Finding the biaxial strain in the (0001) plane that gives Ti4C3N (R-3m) a chosen volume per atom

Our goal is a volume per atom of 9.582 Å³ for Ti4C3N (R-3m), within 0.020 Å³, and the setting we can change is the biaxial strain in the (0001) plane. We find it by running PBE calculations in VASP 6.6.1. Before we look for an answer, keep in mind that calculations can only be run at a fixed set of settings, namely -3, -2, -1 and 0 %.

The search starts at 0 %, where the result is 10.035 Å³. The value so far is too high. We know that stretching a crystal usually gives it more volume, so the next setting should lie on the side this points to. We try -1 %, which gives 9.885 Å³. A linear estimate from the last two runs puts the target at about -3.0 %. The nearest setting we can use is -3 %, which gives 9.591 Å³. That result lies within the tolerance, and we can stop here. The search took three runs.